**KLaTi2O6 (Amm2): finding the right biaxial strain in the (001) plane for a target volume per atom**

What biaxial strain in the (001) plane puts the volume per atom of KLaTi2O6 (Amm2) at 12.385 Å³? Within 0.020 Å³ is good enough. We try settings one by one with MACE-MPA-0 in MACE 0.3.16. The choices are -1.5, -0.75, 0, +0.75 and +1.5 %. Those are the only settings we can run.

At 0 %, the result is 12.276 Å³. That's our starting point. Our value is too low. Because stretching a crystal usually gives it more volume, the next step is +1.5 %. It gives 12.522 Å³.

The straight line through the last two results reaches the target near +0.66 %. So next is +0.75 %, the closest we have. That gives 12.399 Å³. That is within the tolerance. We stop here.